For VSn2S6 (P-3m1), the pressure is to be found at which the density comes to 4.416 g/cm³ ± 0.020 g/cm³. Each setting is calculated with rev-vdW-DF2 in VASP. We can perform runs at 0, 1, 2 and 3 GPa, but at no other settings.

We begin at 3 GPa, which yields 4.512 g/cm³.

So far the result is too high. It is known that pressure raises the density. The search therefore continues with 2 GPa, and the calculation returns 4.425 g/cm³. The result lies close enough to the target of 4.416 g/cm³, and the search stops after two runs.